# Choosing among crystals of four elements by their formation energies

Problem: find a crystal among 12 crystals of four elements with a formation energy of -0.457 eV/atom, within 0.060 eV/atom. Method: calculate the formation energy with PBEsol in SIESTA, candidate by candidate. We begin from earlier calculations, which give the following mean nearest-neighbour distance for the candidates.

```
candidate    structure  mean nearest-neighbour distance (Å)
NaSnBr2F        P4/mmm                               2.7992
TiNb2WC4          P3m1                               2.0843
SrCaCu4Si4        Cmmm                               2.5403
MgZn2Cd3O6        P31m                               2.0183
LiAlAuPb         F-43m                               2.9684
HfTi2TaSi8          Pm                               2.5162
ZnSnAsP     I2_12_12_1                               2.4358
TaNbCN            Pmm2                               2.1770
InSbTe2S            Cm                               2.8137
Zr2HfSiO8        I-42m                               1.8919
ZrSi4GeN8         C2/m                               1.8595
NaLi2TlTe3      P4/mmm                               2.9692
```

In crystals of four elements, as earlier results show, the formation energy is mostly higher where the mean nearest-neighbour distance is larger. This points to which candidate to take. First, TaNbCN is calculated. The result is -1.053 eV/atom. This is too low, so the next candidate should have a larger mean nearest-neighbour distance: HfTi2TaSi8, with 2.5162 Å. It gives -0.601 eV/atom. A linear estimate based on the last two results points to a mean nearest-neighbour distance of about 2.6243 Å. We take SrCaCu4Si4, whose mean nearest-neighbour distance of 2.5403 Å is closest among those left, and get -0.433 eV/atom. The result for SrCaCu4Si4, -0.433 eV/atom, lies within the allowed range around -0.457 eV/atom. The search took three runs.